This section describes a search for the strain along [010] under uniaxial stress that brings the density of FeTeSe (Pmn2_1) to 7.63 g/cm³, with a tolerance of 0.01 g/cm³. All runs use PET-OMat-S in UPET. Runs are possible at the following settings only: -1.5, -0.75, 0, +0.75 and +1.5 %.

A first calculation at -0.75 % yields 7.72 g/cm³. The next setting is 0 %, since the value so far is too high and stretching a crystal usually lowers its density. The run with 0 % returns 7.68 g/cm³. A linear estimate places the target at about +0.94 %. Since +0.75 % is the nearest setting available, the next run is made there, with a result of 7.66 g/cm³. The last two runs are joined by a straight line, which meets the target at roughly +1.88 %. A run at +1.5 %, the nearest available setting, yields 7.63 g/cm³. The search therefore ends, the target of 7.63 g/cm³ having been reached within the tolerance after four runs.

For reference, all runs are tabulated below in order of execution.

| strain (%) | density (g/cm³) |
|---|---|
| -0.75 | 7.72 |
| 0 | 7.68 |
| 0.75 | 7.66 |
| 1.5 | 7.63 |